Which strain along [110] under uniaxial stress brings the transverse strain of Al3InAs4 (P-43m) to −0.26 %, within 0.03 %? Calculations with r2SCAN in VASP can answer this. The available settings are limited to -1, -0.5, +0.5 and +1 %, so the answer has to be taken from among these.

At −1 %, the calculation gives 0.25 %. Because a crystal that is stretched in one direction usually shrinks across it, and the current value is too high, the appropriate next step is +0.5 %. The run there gives −0.13 %.

A straight line through the last two runs reaches the target at about +1.01 %. The nearest available setting is +1 %, which gave −0.25 %. With the result inside the tolerance, the search stops at this point.